The aim is to find, among 11 crystals that contain silicon, a crystal whose band gap is 6.2 eV to within 0.2 eV. Candidates are calculated one after another using PBE0@PBE in GPAW. All calculations start from geometries previously relaxed with PBEsol. Each candidate is listed below together with its known mean atomic mass.

| candidate | structure | mean atomic mass (u) |
|---|---|---|
| SiGe3O8 | Immm | 31.16 |
| Zr5SiN8 | I-4 | 42.59 |
| SiO2 | fluorite | 20.03 |
| MgZnSi2O6 | Cm | 24.18 |
| Si3Sn | P-4m2 | 50.74 |
| SiO2 | P3_221 | 20.03 |
| Si21Ge2Sn | Cm | 35.57 |
| Ba2SrAl3Si3H3 | R3 | 44.21 |
| Si2SnPbS6 | R3 | 57.44 |
| Si4Ge5Sn | Cm | 59.42 |
| Si3N4 | I-43d | 20.04 |

The selection is guided by a trend seen in earlier results for crystals that contain silicon: those with a higher mean atomic mass tend to have a smaller band gap.

SiGe3O8 is calculated first. Its band gap is 4.9 eV. The result is too low, so a crystal with a lower mean atomic mass is taken next: MgZnSi2O6, with a mean atomic mass of 24.18 u. It gives 6.4 eV. This candidate satisfies the target within the tolerance, which completes the search after two runs.